Using MACE-MPA-0 in MACE, I looked for the strain along [100] under uniaxial stress at which the transverse strain of Si2Ge3SnN8 (Pm) equals -0.184 % to within 0.040 %. The settings available to me were limited to -1.5, -0.75, +0.75 and +1.5 %.

I started at -1.5 % and got 0.373 %.

So far the value was too high. It is well established that a crystal that is stretched in one direction usually shrinks across it, so the next setting to try was -0.75 %, and it gave 0.191 %.

By a straight line through the last two points, the target should lie around +0.80 %. At +0.75 %, the nearest setting, the result is -0.180 %.

That is close enough to the target of -0.184 %, so the search ends after three runs.

For completeness, here are all the runs described above, in the order I made them.

```
strain (%),transverse strain (%)
-1.5,0.373
-0.75,0.191
0.75,-0.180
```